The lattice parameter b of In3Se2S (single layer) is to be brought to 19.542 Å, within 0.090 Å. The required share of In replaced by Al is found by runs with PET-OMAD-S, done in UPET. The runs are limited to 0, 33.3, 50, 83.3 and 100 %.

First, 83.3 % is tried. It gives 19.352 Å. Too low a value is obtained. One run does not show the direction. A second run is therefore made at 33.3 %, with 20.070 Å. The results at 33.3 % and 83.3 % lie on either side of the target. A run at 50 %, between the two, gives 19.800 Å. No setting meets the tolerance. The target of 19.542 Å lies between the results of 50 % and 83.3 %, which are neighbours among the available settings. Neither result is close enough. The nearest is obtained with 83.3 %, at 19.352 Å. A straight line between the two results reaches the target at about 69 %.